**Candidate search by ionisation energy across films with (001) faces**

Question: which of 11 films with (001) faces has an ionisation energy of 5.218 eV, within 0.090 eV? The ionisation energy is calculated for one candidate at a time with r2SCAN in the unnamed plane-wave code. From earlier calculations, the mean nearest-neighbour distance of each candidate is:

| candidate | crystal structure | film | mean nearest-neighbour distance (Å) |
|---|---|---|---|
| MgTe(001) | rock salt | 9.0 Å | 2.90 |
| La5Bi5S2O18(001) | – | 10 Å, S at the surface | 2.16 |
| CaC2(001) | I4/mmm | 12.7 Å | 1.68 |
| Zr3HfO8(001) | Immm | 6.9 Å | 2.00 |
| Ag2SO3(001) | P2_1/c | 9.4 Å | 1.76 |
| BaTiS4(001) | C2/c | 13.9 Å | 2.32 |
| AgCl(001) | rock salt | 16.6 Å | 2.75 |
| SrMoO4(001) | I4_1/a | 6.1 Å | 1.89 |
| LiBr(001) | rock salt | 16.5 Å | 2.68 |
| RbF(001) | rock salt | 17.2 Å | 2.79 |
| LiAgF4(001) | P2_1/c | 4.0 Å | 1.87 |

Among films with (001) faces, a larger mean nearest-neighbour distance has mostly gone with a lower ionisation energy in earlier results, and the search uses this as a guide. First up is SrMoO4(001), at 7.294 eV. Next, AgCl(001), picked for its larger mean nearest-neighbour distance of 2.75 Å because the last value was too high. It returns 5.721 eV. The value is above target. A larger mean nearest-neighbour distance should help, so MgTe(001) (mean nearest-neighbour distance 2.90 Å) was run next and gives 5.268 eV. This is the crystal the search was looking for, so it ends here.